The question for AlRu (CsCl type) is at which share of Al replaced by Ti its mean nearest-neighbour distance reaches 2.6296 Å, within 0.0040 Å. We answer it with PBEsol calculations in Quantum ESPRESSO 7.5. It is worth keeping in mind that the runs are limited to a fixed set of settings, namely 0, 25, 50, 75 and 100 %.

At 50 %, the starting point, the result is 2.6054 Å. Too low, then. To learn which way to go, a second run is made at 75 %, and it gives 2.6197 Å. A straight line through the last two runs reaches the target at about 92 %. The nearest setting available is 100 %, which gives 2.6372 Å. The search therefore ends without a setting that reaches the target within the tolerance. The results for 75 % and 100 %, which sit next to each other in the range, bracket the target of 2.6296 Å, but both lie outside the tolerance. The best we can report is 100 %, with 2.6372 Å, and a linear interpolation places the target at roughly 89 %.